Screening crystals that contain beryllium for a chosen band gap

We now ask which of 10 crystals that contain beryllium has a band gap of 5.480 eV, within 0.070 eV, calculating the band gap for one candidate at a time with LDA in GPAW with local orbitals. All crystal structures had first been relaxed with r2SCAN+D3(BJ), and the calculations were then carried out on those structures. The mean atomic mass of each candidate is known beforehand and is listed below.

\begin{tabular}{lrr}
\hline
candidate & structure & mean atomic mass (u) \\
\hline
BeBrCl & Ima2 & 41.46 \\
BeCl2 & Ibam & 26.64 \\
BeTe & P-3m1 & 68.31 \\
Be2IBr3 & Cm & 64.11 \\
BeBr2 & Ibam & 56.27 \\
Be2BrCl3 & Cm & 34.05 \\
Be2Br3Cl & Cm & 48.86 \\
BeS & P-3m1 & 20.54 \\
BeSe & P-3m1 & 43.99 \\
Be4IBr6Cl & Pm & 56.49 \\
\hline
\end{tabular}

Within crystals that contain beryllium, earlier results show that a smaller band gap is mostly found together with a higher mean atomic mass, and we let this guide the choice.

The first candidate is Be2IBr3, and the calculation gives a band gap of 4.699 eV. To raise the result, a candidate with a lower mean atomic mass is selected: Be2Br3Cl (48.86 u), giving 5.159 eV. By a linear estimate from the last two results, the target should lie at a mean atomic mass of about 38.22 u. The candidate left that comes nearest is BeBrCl, with 41.46 u, and its result is 5.519 eV. With this result inside the tolerance, we have found the crystal we were looking for.